The aim is a minimum direct gap of 0.437 eV (tolerance 0.007 eV) for SiGe (P3m1), to be reached by varying the pressure. Calculations use PBEsol in GPAW 26.7.0. Calculations are available only at 0, 1, 2 and 4 GPa.

We start at 1 GPa and obtain 0.473 eV. Too high, but a single point leaves the direction open, so a second run follows at 2 GPa. It yields 0.508 eV. A straight line through the last two runs reaches the target at about 0.0 GPa. The nearest available setting, 0 GPa, gives 0.436 eV. This value falls inside the tolerance, which concludes the search.